### Pressure as a handle on the lattice parameter c of Al2GaInO6 (R3)

I looked for the pressure that brings the lattice parameter c of Al2GaInO6 (R3) to 13.5215 Å, within 0.0080 Å, using BLYP+D3 in SIESTA. The calculations can only be done at 0, 2, 4 and 6 GPa. Any answer has to come from that set.

The first setting tried is 0 GPa, which gives 13.5768 Å. The value so far is too high. Since pressure usually shortens the lattice parameters, the next setting to try is 4 GPa, which gave 13.4628 Å. Going by a straight line through the previous two points, the target should be near 1.9 GPa. At 2 GPa, the nearest setting on offer, the result is 13.5178 Å. The search ends at 2 GPa, with 13.5178 Å against 13.5215 Å, after three runs in total.